This entry seeks, among 10 crystals that contain aluminium, one with a maximum zone-centre phonon frequency without LO shift of 995.55 cm⁻¹, within 10.00 cm⁻¹. The maximum zone-centre phonon frequency without LO shift is calculated for one candidate at a time with SevenNet-0 in SevenNet. Below, the volume per atom of each candidate is given as found in earlier calculations.

| candidate | structure | volume per atom (Å³) |
|---|---|---|
| Ti2Al5CoCuIr | Pm | 14.3 |
| AlGaCu2Se4 | P-3m1 | 23.1 |
| ZnAl3FeNi3 | P4mm | 12.0 |
| Mg2TaAlO6 | Fm-3m | 11.1 |
| Y2Al8Co | P4/mmm | 18.0 |
| Al2FeCo | Pmc2_1 | 12.1 |
| Al3CoIr2 | C2/m | 13.1 |
| LaAlPbO4 | I4mm | 13.3 |
| Al8CuIr2Ru | Cmmm | 17.0 |
| GaAlAs2 | R3m | 23.6 |

In earlier results for crystals that contain aluminium, crystals whose volume per atom is larger mostly had a lower maximum zone-centre phonon frequency without LO shift. The search follows this rule within the family.

Starting with Y2Al8Co gives 317.63 cm⁻¹.

With the result too low, Mg2TaAlO6 is chosen for its smaller volume per atom of 11.1 Å³. It returns 991.98 cm⁻¹.

With this result, the crystal sought has been found, and the search stops after two runs.